This search asks which biaxial strain in the (001) plane gives BaCaTi2O6 (P4/mmm) a volume per atom of 12.206 Å³, with a tolerance of 0.010 Å³. The answer comes from a series of calculations with rigid-ion Morse in LAMMPS. Only -0.75, 0, +0.75 and +1.5 % are available as settings for the runs, and any answer must be chosen from among them.

At 0 %, the starting point of the search, the result is 12.113 Å³. Because the current value is too low, we need to push it the other way. Here a basic physical fact helps: stretching a crystal usually gives it more volume. Following it, we choose +0.75 % and obtain 12.203 Å³. This is close enough to 12.206 Å³ to count as a match, so no further runs are needed. In total we made two runs.